**Adjusting pressure to reach a target density in Ga3Sb2As3N4 (P3m1)**

Calculations at the r2SCAN+rVV10 level in the unnamed code are used here to find at which pressure the density of Ga3Sb2As3N4 (P3m1) equals 6.27 g/cm³, within 0.02 g/cm³. We can run the calculations at 0, 1, 2 and 3 GPa, and at no other settings.

Starting at 0 GPa, the calculation gives 5.92 g/cm³.

At present the value is too low. Physics tells us that pressure raises the density, so 1 GPa comes next. Its result is 6.06 g/cm³.

That step went the right way but not far enough, so the next run is at 3 GPa. It gives 6.26 g/cm³.

Being within the tolerance, this result concludes the search.